Which of 12 films that contain zinc has a work function of 4.0 eV, within 0.1 eV? I calculate the work function candidate by candidate with PBE in the unnamed code. Known values of the mean nearest-neighbour distance, from earlier calculations, for each candidate:

```
candidate          crystal structure                     film  mean nearest-neighbour distance (Å)
Mg2ZnAg(110)                 Heusler                   14.1 Å                                 2.86
ZnSnN2(100)                   Pca2_1                   14.8 Å                                 2.02
Mg3Zn4Cu2O9(010)                   –  15 Å, Cu at the surface                                 1.95
Mg2ZnCdO4(010)                  Amm2                    4.0 Å                                 1.94
MgZnO2(100)                     Cmmm                    3.9 Å                                 1.93
ZnCuS2(11-20)                   P3m1                    9.4 Å                                 2.25
Li2MgZnAg4(10-10)               R-3m                    6.6 Å                                 2.68
MgZn2CdO4(010)                  Amm2                    8.0 Å                                 1.85
ZnAuPd2(101)                       –   9 Å, Au at the surface                                 2.61
Zn2InTe3(001)                      –   9 Å, Zn at the surface                                 2.86
Zn2Cu5(11-20)                   R-3m                    6.6 Å                                 2.51
ZnCdO2(110)                   P4/mmm                    4.6 Å                                 2.16
```

Guide for the search: among films that contain zinc, earlier results show that a larger mean nearest-neighbour distance mostly comes with a smaller work function.

1. I begin with ZnCuS2(11-20) and obtain a work function of 5.8 eV.
2. The value is above the target. I move to Mg2ZnAg(110), whose mean nearest-neighbour distance is larger (2.86 Å), and obtain 4.0 eV.

That matches the target of 4.0 eV within the tolerance, and I stop after two runs.